### Finding the right electron affinity among sheets that contain oxygen

The goal was to find, among 15 sheets that contain oxygen, a crystal with an electron affinity of 1.59 eV, give or take 0.20 eV. Candidates were calculated one by one with PBE+D3(BJ) in the unnamed plane-wave code.

Previous calculations supplied the starting point, namely the band gap of each candidate, listed here.

```
candidate	form	band gap (eV)
As2O3	single layer	4.26
ZnSn2O3	single layer	2.33
LiHO	5 layers	3.87
Nb2O5	single layer	2.87
MgSn2O3	2 layers	0.54
NiO2	3 layers	0.96
PbO	single layer	2.68
LuBiS2O	2 layers	0.59
Sn2PbO3	2 layers	1.05
ZnH2O2	2 layers	2.34
MgZnH4O4	2 layers	2.56
SnO	3 layers	0.51
NbI2O	single layer	0.82
AlHO2	single layer	4.27
LaYI2O2	2 layers	3.54
```

Among sheets that contain oxygen, a larger band gap had mostly gone together with a smaller electron affinity in earlier results. The search made use of this. The calculation for PbO, the first candidate, gave 2.04 eV. That was too high, so the next candidate had a larger band gap: Nb2O5, with 2.87 eV. It gave 6.40 eV. The value for Nb2O5 ended up further from the target, so the band gap evidently did not settle everything. The search proceeded. Since the value was above the target, AlHO2 was tried next, with a larger band gap of 4.27 eV. The result was 1.44 eV. This was the crystal in question, since its value lay within the tolerance of the target.